Target: an elastic constant C11 of 205 GPa, within 4 GPa, among 12 crystals of space group P4_2/mmc. Method: PET-OMat-S in UPET 0.3.1, one candidate per run.

Before the search starts, the mean nearest-neighbour distance of the candidates is already available from earlier calculations. The values are collected here.

```
candidate  mean nearest-neighbour distance (Å)
PtSe                                     2.460
NiS                                      2.196
SnSe                                     2.841
PdO                                      2.050
GaAuPd2                                  2.684
PtS                                      2.334
InAuPd2                                  2.810
PdS                                      2.344
NiSe                                     2.326
PdSe                                     2.468
LiCuS                                    2.414
MgAuPd2                                  2.741
```

A guide for the search comes from earlier results for crystals of space group P4_2/mmc. Within this group, a larger mean nearest-neighbour distance mostly goes with a lower elastic constant C11.

The first candidate is PdSe, with an elastic constant C11 of 98 GPa. The value is too low, so the search turns to a smaller mean nearest-neighbour distance: PdO, at 2.050 Å, gives 213 GPa. Since the value is too high, the next crystal should have a larger mean nearest-neighbour distance. The choice is NiS, at 2.196 Å, and it yields 166 GPa. The search is concluded at this step. Given the rule that guided it and the values obtained, the mean nearest-neighbour distance sought lies between 2.050 Å and 2.196 Å. Among the candidates that have not been tried, there is none in this range. For comparison, the closest result was that of PdO, at 213 GPa, after three runs in total.